At which biaxial strain in the (0001) plane does the volume per atom of Al3Pt2 (P-3m1) come to 15.6 Å³, within 0.1 Å³? Calculations with PBEsol in VASP answer this. Runs are possible at -3, -1.5, 0, +1.5 and +3 % and at no other setting.

Starting at 0 %, the calculation gives 15.9 Å³.
So far the result is too high. It is known that stretching a crystal usually gives it more volume, and this points to -3 % as the next setting. That run gives 15.3 Å³.
The straight line through the last two points crosses the target at about -1.5 %. Running at -1.5 %, the closest available setting, gives 15.6 Å³.
With this result inside the tolerance, the search for 15.6 Å³ is complete after three runs.

The table below lists every run described above, in the order in which they were carried out.

```
strain (%)  volume per atom (Å³)
0                           15.9
-3                          15.3
-1.5                        15.6
```